Question: which share of As replaced by Sb brings the density of GaIn5As6 (Cm) to 5.576 g/cm³, within 0.006 g/cm³? We use SevenNet-l3i5+D3(BJ) calculations in SevenNet to find out. Pick the setting from this list: 0, 16.7, 50, 83.3 and 100 %. Other values cannot be run.

The first run is at 100 %. It gives 5.601 g/cm³.
The result of the first run, at an end setting, is too high. This leaves settings on one side only. So 50 % is the next choice. It gives 5.574 g/cm³.
This lies within the tolerance. The search took two runs.
An interpolation between the runs puts exactly 5.576 g/cm³ at about 53.7 %.